### Searching indium-doped crystals for a given change in volume per atom

Here the task is to find, among 14 indium-doped crystals, a crystal whose change in volume per atom is 2.66 %, with a tolerance of 0.10 %. Each candidate is calculated separately with SevenNet-0, running SevenNet.

For each candidate the distance to the site's neighbours is already available from earlier calculations. I list them here.

```
candidate   crystal structure                                                             defect  mean distance to neighbours (Å)
SiGe5                    Imm2  In-doped, +1% biaxial strain in the (001) plane, cell of 30 atoms                             2.60
LaAl3Au                  I4mm                                         In-doped, cell of 25 atoms                             2.77
ZnCdHg2Te4               Pmm2                                         In-doped, cell of 32 atoms                             2.88
Si2N2O                 Cmc2_1                                         In-doped, cell of 40 atoms                             2.06
GeO2                 P4_2/mnm                                         In-doped, cell of 24 atoms                             2.12
ZnSiN2                 Pna2_1                                         In-doped, cell of 32 atoms                             2.17
HgCdTe2                   R3m                                         In-doped, cell of 28 atoms                             2.88
SiGe5Sn3C9               P31m                                         In-doped, cell of 36 atoms                             2.18
Li5Tl2                   R-3m                                         In-doped, cell of 28 atoms                             3.06
Si2Sn                   I-4m2                                         In-doped, cell of 30 atoms                             2.59
Si3Sn                   P-4m2                                         In-doped, cell of 32 atoms                             2.58
W2MoN3                   P3m1                                         In-doped, cell of 48 atoms                             2.16
Mg2ZnCdO4                  Cm                                         In-doped, cell of 32 atoms                             2.13
Sc2GeTe4                I-4m2                                         In-doped, cell of 35 atoms                             3.10
```

Within indium-doped crystals, earlier results point to a trend: the distance to the site's neighbours and the change in volume per atom mostly move in opposite directions. I choose the next candidate with this in mind. Starting with In-doped ZnCdHg2Te4, I get 0.34 %. The result is too low. The next candidate should have a smaller distance to the site's neighbours, so I take In-doped ZnSiN2, with 2.17 Å, and obtain 2.72 %. This is near enough to 2.66 %, and I take this crystal as the one sought.